Which biaxial strain in the (001) plane gives SiGeSn2O8 (Cmm2) a band gap of 0.796 eV, within 0.010 eV? Calculations with AM05 in SIESTA 5.4.2 settle this. Only -1, 0, +1 and +2 % are available as settings for the runs.

We start at 0 % and get 0.875 eV. This is too high, and one run does not show which way to go, so we try -1 % next. It gives 0.966 eV. From the last two runs, a linear estimate gives about +0.9 %. The nearest setting we can use is +1 %, and it gives 0.800 eV. This lies within the tolerance, so the search stops here after three runs.